The question considered here is the thickness of a film with (100) faces at which NaN3 (C2/m) attains a minimum direct gap of 4.03 eV, with a tolerance of 0.01 eV. Calculations with LDA, carried out in CP2K 2026.2, are used to answer it. All calculations used structures that had previously been relaxed with PBEsol. Calculations are available only at 8.9, 11.8, 14.8 and 17.7 Å.

At 8.9 Å, the starting point, the calculation gives 4.21 eV. A value that is too high at the very edge of the range leaves only one direction open. Accordingly, 11.8 Å is tried next, with a result of 4.12 eV. The target has not yet been reached, although the last step went the right way. The next calculation is carried out beyond the previous setting, at 17.7 Å, giving 3.96 eV. The results at 11.8 Å and 17.7 Å lie on either side of the target. A run at 14.8 Å, which falls between them, gives 4.02 eV. This lies within the tolerance, and no further runs are required.